Which of these 12 crystals that contain copper reaches a Fermi velocity of 3.0 ×10⁵ m/s, to within 0.3 ×10⁵ m/s? To find out, we run RPBE calculations in SIESTA, one crystal after another.

The table below lists the volume per atom of each candidate, taken from earlier calculations.

```
candidate  structure  volume per atom (Å³)
InCuAg2         P3m1                18.899
NbCu       CsCl type                15.607
AlCu         WC type                13.996
TiNiCuW         P4mm                14.062
ScCu       CsCl type                17.647
TiCu2W          Pmm2                14.734
AlCuAg2         P3m1                16.441
CuO         P4_2/mmc                11.720
AlCu       CsCl type                13.834
TiCuPtW         P4mm                15.278
InCuAu          P3m1                18.906
TiNbCu2         Pmm2                15.355
```

Among crystals that contain copper, a larger volume per atom has mostly gone with a higher Fermi velocity in earlier results, and the search uses this to choose candidates.

To begin, we calculate AlCuAg2 and obtain 10.4 ×10⁵ m/s. We need to come down, so we try AlCu (CsCl type), whose volume per atom of 13.834 Å³ is smaller. The calculation gives 9.2 ×10⁵ m/s. The result is above the target. Next is CuO, whose volume per atom is smaller at 11.720 Å³, and it comes out at 2.9 ×10⁵ m/s. This is the crystal we were looking for, and the search ends here.